Finding the biaxial strain in the (001) plane at which TiTaNbC3 (I4mm) reaches a wanted in-plane stress

At which biaxial strain in the (001) plane does the in-plane stress of TiTaNbC3 (I4mm) reach 11.684 GPa, within 1.000 GPa? We answer this with PBEsol calculations in CP2K. Runs can be performed at -1.6, -0.8, +0.8 and +1.6 %, but not at any intermediate setting.

The first calculation, at -0.8 %, yields -6.383 GPa. The result so far is too low. Since more stretching needs more tensile stress, we move to +1.6 %, which gives 11.325 GPa. The result falls within the tolerance, and no further runs are needed.